In this example, the biaxial strain in the (0001) plane is sought at which the density of MgI2 (CdI2 type) reaches 4.547 g/cm³, within 0.010 g/cm³. The question is answered by calculations with r2SCAN+D3(BJ) in VASP 6.6.1. The choice of settings is limited, since a run can be set up only at -1.6, -0.8, 0, +0.8 and +1.6 %.

The search is started at 0 %, where 4.490 g/cm³ is obtained. So far the result is too low. It is known that stretching a crystal usually lowers its density. Accordingly, -0.8 % is tried next, and 4.543 g/cm³ is obtained. The required accuracy has been reached, and the search is finished with two runs.